Calculations with PET-MAD-S 1.6 in UPET show at which biaxial strain in its plane the film height of HfSn2Se2S4 (single layer) comes to 3.04 Å, within 0.01 Å. The available settings are -2.4, -1.2, 0, +1.2 and +2.4 %. No others can be used.

A first run at +1.2 % gives 3.07 Å. The value is too high. A single run gives no direction, so we try +2.4 %. The result is 3.04 Å. This is close enough to the target of 3.04 Å. The search stops here.